At which share of As replaced by N does the lattice parameter c of Al2Ga3InAs6 (P31m) reach 5.95 Å, within 0.10 Å? Calculations with PET-MAD-S 1.6 in UPET answer this. The available settings are 0, 33.3, 66.7, 83.3 and 100 %. No others can be used.

The search begins at 100 %, with a result of 5.19 Å. The search started from an extreme setting. That run gave a value that was too low. All remaining settings therefore lie on one side. The next choice was 83.3 %, which gave 5.45 Å. The last two runs suggest, on a straight line, about 51 %. So the next run is at 66.7 %, the nearest setting. It gives 5.65 Å. A straight line through the last two runs reaches the target at about 42 %. The nearest available setting is 33.3 %. It gives 6.20 Å. No setting meets the target of 5.95 Å. It falls between the results for 33.3 % and 66.7 %, which are neighbours. Both miss the tolerance. 33.3 % comes closest, at 6.20 Å. Linear interpolation places the target near 48 %.